The biaxial strain in the (0001) plane is sought at which GaBPN (P3m1) has a volume per atom of 12.35 Å³ (tolerance 0.04 Å³). Runs are done with PBE in CP2K. Calculations are restricted to the settings 0, +1.2, +2.4 and +3.6 %.

Run 1 at 0 %: 12.10 Å³. Status: the value is too low. It is known that stretching a crystal usually gives it more volume. Setting +1.2 % lies on the side this indicates, and its result is 12.36 Å³. This agrees with the target within tolerance, which ends the search.